A search among crystals that contain vanadium for a given formation energy

This search looks among 11 crystals that contain vanadium for one with a formation energy of -0.822 eV/atom, within 0.030 eV/atom. Candidates are calculated one by one with PBEsol in Quantum ESPRESSO 7.5.

The mean nearest-neighbour distance of every candidate is known from earlier calculations. We list them below.

<table>
<tr><th>candidate</th><th>mean nearest-neighbour distance (Å)</th></tr>
<tr><td>TiVMo2Si4 (Pmm2)</td><td>2.53</td></tr>
<tr><td>V3Ag (Cu3Au type)</td><td>2.70</td></tr>
<tr><td>V2AsC (P6_3/mmc)</td><td>2.17</td></tr>
<tr><td>TaVSe5 (C2/m)</td><td>2.36</td></tr>
<tr><td>LaYV2O8 (I-4m2)</td><td>1.82</td></tr>
<tr><td>TiVGe2 (Pmmm)</td><td>2.56</td></tr>
<tr><td>VSe (wurtzite)</td><td>2.46</td></tr>
<tr><td>V6FePt (Pm-3)</td><td>2.36</td></tr>
<tr><td>V2PC (P6_3/mmc)</td><td>2.14</td></tr>
<tr><td>VMnBe (Ama2)</td><td>2.31</td></tr>
<tr><td>VMoGe4 (Pmc2_1)</td><td>2.56</td></tr>
</table>

We choose candidates using a trend in earlier results for crystals that contain vanadium. In these, the formation energy is mostly higher when the mean nearest-neighbour distance is larger. First, V2AsC is calculated. The result is -0.627 eV/atom. Since the value is too high, we move to a smaller mean nearest-neighbour distance. The candidate is V2PC (2.14 Å), which gives -0.806 eV/atom. This crystal meets the target. The search took two runs.